Calculations with PBE+rVV10L in VASP 6.6.1 are used to find the biaxial strain in the (110) plane at which SiGe (zinc blende) has a minimum direct gap of 0.7 eV, within 0.1 eV. Calculations can be performed at -1.2, 0, +1.2 and +2.4 % only.

At 0 %, the first run yields 1.4 eV.

The result lies above the target. To find the direction, a second run at +2.4 % is needed, and it gives 0.7 eV.

This value is close enough to the target, and the search stops here.